# Choosing the pressure at which MgCO3 (R-3c) attains a required lattice thermal conductivity at 300 K

For MgCO3 (R-3c), which pressure gives a lattice thermal conductivity at 300 K of 22.4 W/(m K), within 0.4 W/(m K)? We answer this with calculations in UPET 0.3.1, using PET-MAD-S 1.6. Runs are possible at 0, 3, 6 and 9 GPa and at no other settings.

A first calculation at 9 GPa yields 25.0 W/(m K). With the first setting already at the limit of the range and its result too high, every remaining candidate lies on one side. Next in line is 6 GPa, with a result of 22.6 W/(m K). That is close enough to the target to count, and the search ends here.